A Grüneisen parameter of 0.66, within 0.02, is the target for a search among 8 crystals of space group P-43m that contain nitrogen. The calculations use PET-OMAD-S in UPET, one candidate after another.

The Debye temperature of each candidate is known from earlier calculations and is listed below.

| candidate | elastic Debye temperature (K) |
|---|---|
| In4As3N | 255 |
| Al3BN4 | 1086 |
| B4AsN3 | 1149 |
| In4AsN3 | 290 |
| Ga4As3N | 354 |
| Ga3BN4 | 717 |
| In3BN4 | 506 |
| Li4Zn4PN3 | 573 |

Among crystals of space group P-43m that contain nitrogen, a higher Debye temperature has mostly gone with a larger Grüneisen parameter in earlier results, and the search uses this as a guide.

The search starts with B4AsN3, which gives 1.27. Since the value lies above the target, Li4Zn4PN3 is chosen next for its lower Debye temperature of 573 K. It yields 1.85. This goes against the rule of thumb: the value for Li4Zn4PN3 lies further from the target. Other factors besides the Debye temperature play a part. Since the value lies above the target, In4As3N is chosen next for its lower Debye temperature of 255 K. It yields 0.64. Its result meets the target of 0.66 within the tolerance, and the search among the crystals ends.